**Finding the pressure at which WMoO6 (P2_1/m) reaches a wanted volume per atom**

This search targets a volume per atom of 13.40 Å³ (within 0.05 Å³) for WMoO6 (P2_1/m), varying the pressure. All runs use PBE in VASP. Runs can be performed at 0, 4, 8 and 12 GPa, but not at any intermediate setting.

A first run at 0 GPa gives 14.46 Å³.
Because pressure lowers the volume per atom, a value that is too high points toward 4 GPa. That run gives 13.98 Å³.
Drawing a straight line through the latest two points puts the target near 8.8 GPa. At 8 GPa, the closest setting, the result is 13.65 Å³.
The last two runs suggest, on a straight line, a setting of about 11.0 GPa. We use 12 GPa and get 13.38 Å³.
This matches the target of 13.40 Å³ within the tolerance, so the search ends.